Finding the pressure that gives AlN (wurtzite) a specified minimum direct gap

This problem asks for the pressure that brings the minimum direct gap of AlN (wurtzite) to 4.40 eV, within 0.01 eV. Each run is a PBE+D3(BJ) calculation in CP2K 2026.2. The structures entering these calculations were taken from an earlier relaxation with PBEsol. A run may be performed at each of the settings 0, 1.5, 3, 4.5 and 6 GPa, but at no other setting.

At 0 GPa, the first calculation yields 4.18 eV. The first run, at the extreme setting, gave a value that was too low, which leaves only one direction open. The run at 1.5 GPa comes next and yields 4.24 eV. A straight line through the last two runs reaches the target at about 5.5 GPa. The nearest available setting is 6 GPa, which gives 4.42 eV. The runs at 1.5 GPa and 6 GPa lie on either side of the target. The next run, at 4.5 GPa, gives 4.36 eV. No available setting meets the target of 4.40 eV. The neighbouring settings 4.5 GPa and 6 GPa bracket it, yet both results fall outside the tolerance. The nearest is 6 GPa, at 4.42 eV, and linear interpolation between the two places the target at about 5.5 GPa.